Finding the biaxial strain in the (0001) plane that gives NaCoO2 (R-3m) a chosen density

For NaCoO2 (R-3m), what biaxial strain in the (0001) plane gives a density of 4.97 g/cm³ within 0.01 g/cm³? Calculations with PBEsol, done in VASP, will tell us. The available settings are -2, -1, 0, +1 and +2 %. Any answer therefore has to be one of these values.

Our first calculation is at -1 %. The result is 5.17 g/cm³. The result so far is too high. Since stretching a crystal usually lowers its density, the next setting should lie on the side that corrects this, so we ran +1 %, which gave 5.03 g/cm³. A straight line through the last two runs reaches the target at about +1.9 %. The nearest available setting is +2 %, which gives 4.97 g/cm³. This result meets the target within the tolerance, so we stopped the search at this point.